Our goal was a mean nearest-neighbour distance of 2.094 Å, within 0.001 Å, for Na3CuO2 (Ibam). The question was which biaxial strain in the (001) plane gave this, and we found out by calculation with PBEsol in GPAW. We restricted ourselves to -2.4, -1.6, -0.8 and 0 %, because no calculations could be carried out at any other setting.

We began with a run at 0 %, which gave 2.100 Å. At this point the value was too high. We knew that stretching a crystal usually moves its atoms apart, so we chose −1.6 % as the next setting, on the side that this pointed to. It gave 2.089 Å.

The last two runs defined a straight line, which met the target at about −0.87 %. We chose −0.8 % as the nearest setting, and it gave 2.094 Å. That result fell within the tolerance of the target, and we ended the search after three runs.